Using GPAW with PBEsol, we search for the strain along [001] under uniaxial stress at which the mean nearest-neighbour distance of SiGe3 (Pmn2_1) equals 2.416 Å within 0.001 Å. The set of available settings is limited to -0.75, 0, +0.75 and +1.5 %.

The first calculation is made at 0 % and gives 2.405 Å.

The current value is too low, and stretching a crystal usually moves its atoms apart. This points towards +1.5 %, where the result is 2.416 Å. This is within the tolerance, so the search stops here.